## Picking out a crystal of wanted Young's modulus from crystals that contain molybdenum

We search 10 crystals that contain molybdenum for one with a Young's modulus of 286.5 GPa, within 10.0 GPa, computing candidates one by one with PET-MAD-S 1.6 in UPET.

Earlier calculations give the volume per atom of each candidate, listed below.

| candidate | structure | volume per atom (Å³) |
|---|---|---|
| MoB2 | P6/mmm | 8.8 |
| TiTa2MoSi8 | Pmm2 | 14.2 |
| Nb2RuMo | P4/mmm | 16.3 |
| CrWMoO9 | P2/m | 14.2 |
| V4MoSi3 | I4/mcm | 13.3 |
| VMoGe4 | Cmmm | 14.7 |
| TaW2MoN4 | P3m1 | 10.2 |
| CdMoSiO6 | P312 | 11.2 |
| WMoB8 | C2/m | 8.4 |
| In2MoB2 | Imm2 | 15.6 |

Earlier results for crystals that contain molybdenum show that those with a larger volume per atom mostly have a lower Young's modulus. This guides the choice of candidates.

1. A first run on CrWMoO9 yields 268.2 GPa.
2. With the result too low, we turn to V4MoSi3, which has a smaller volume per atom (13.3 Å³). Result: 287.6 GPa.

Here the search ends, since this is the crystal that was looked for.